We look among 9 crystals of space group P2/m for one whose volume per atom equals 17.46 Å³ to within 0.20 Å³. Each candidate in turn receives a SevenNet-l3i5 calculation in SevenNet.

Each candidate comes with a known mean atomic mass, listed here.

| candidate | mean atomic mass (u) |
|---|---|
| AlCuSb4O12 | 43 |
| HfZn4SnO8 | 49 |
| NiCuSe2S2 | 57 |
| Al4Co3Ni2Ru3 | 59 |
| Mg3HgF8 | 35 |
| AlAuSb4O12 | 50 |
| GaInSe2 | 86 |
| Na3Co3GeO8 | 30 |
| AlAgSb4O12 | 45 |

Earlier results for crystals of space group P2/m show that those with a higher mean atomic mass mostly have a larger volume per atom. This guides the choice of candidates.

We begin with AlAuSb4O12, which gives 12.52 Å³.

Since the result falls short of the target, the next candidate has a higher mean atomic mass. We take NiCuSe2S2 (57 u) and find 17.48 Å³.

The calculation for NiCuSe2S2 gives 17.48 Å³, which meets the target. The search takes two runs in all.